# Screening crystals with the wurtzite structure for a target band gap

To find a crystal among 8 crystals with the wurtzite structure whose band gap equals 3.747 eV within 0.100 eV, we calculated the band gap candidate by candidate using TPSS in Quantum ESPRESSO. The crystal structures used in these calculations had been relaxed beforehand with r2SCAN.

The known values of the mean atomic mass for the candidates are collected in the following table.

| candidate | mean atomic mass (u) |
|---|---|
| SiC | 20.0 |
| ZnO | 40.7 |
| CdO | 64.2 |
| CdS | 72.2 |
| NbN | 53.5 |
| PdO | 61.2 |
| LiF | 13.0 |
| BP | 20.9 |

Earlier results for crystals with the wurtzite structure show that those with a higher mean atomic mass mostly have a smaller band gap, and this trend guided the choice among the candidates.

The first candidate, NbN, gives a band gap of 0.000 eV.

This is below the target, so we turned to a crystal with a lower mean atomic mass, namely SiC (20.0 u), which gives 2.369 eV.

As the value lies below the target, the search continued with LiF, which has a lower mean atomic mass of 13.0 u and gives 8.352 eV.

With the aim of reaching 3.747 eV, the search was guided by a rule that, together with the values computed so far, narrows the mean atomic mass of the wanted crystal to between 13.0 u and 20.0 u. Since no candidate left untried has a mean atomic mass in this window, the search stops at this point. In three runs, the nearest value was 2.369 eV, found for SiC.